## Selecting from crystals of three elements by longitudinal speed of sound

We search among 11 crystals of three elements for one with a longitudinal speed of sound of 3.10 km/s within 0.10 km/s, computing one candidate at a time with LDA in GPAW 26.7.0. The mean atomic mass is already known for every candidate. The table lists it:

| candidate | structure | mean atomic mass (u) |
|---|---|---|
| NiCu2Ag | P4/mmm | 73.41 |
| Y3AgIr2 | P-3m1 | 126.50 |
| TaRuW2 | F-43m | 162.43 |
| LiAlS2 | R-3m | 24.51 |
| ScAlCu2 | Heusler | 49.76 |
| AlGaAu | half-Heusler | 97.89 |
| MgHg2Te3 | I-4m2 | 134.71 |
| Hg2SeS | P-4m2 | 128.05 |
| CaLiBi | half-Heusler | 85.33 |
| Hg3PbF8 | Pm-3m | 80.08 |
| BaMg2Sb2 | P-3m1 | 85.89 |

Among crystals of three elements, a higher mean atomic mass has mostly gone together with a lower longitudinal speed of sound in earlier results, and the search makes use of this.

1. For ScAlCu2, the first candidate, we obtain a longitudinal speed of sound of 5.89 km/s.
2. Too high. Next comes MgHg2Te3, with a higher mean atomic mass of 134.71 u. We obtain 3.03 km/s.

The result lies within the tolerance. We take this crystal as the answer and end the search.